This section records a search for the biaxial strain in the (001) plane at which the mean nearest-neighbour distance of YIn4N5 (I4/m) equals 2.25 Å to within 0.01 Å. All runs used PBEsol in VASP. Calculations are possible at -1.5, -0.75, 0, +0.75 and +1.5 % only, and at no other setting.

The first run, at -0.75 %, gives 2.27 Å. So far the value is too high. Since stretching a crystal usually moves its atoms apart, I moved to -1.5 %, which gives 2.25 Å. I accepted this value, since it lies within the tolerance, and made no further runs.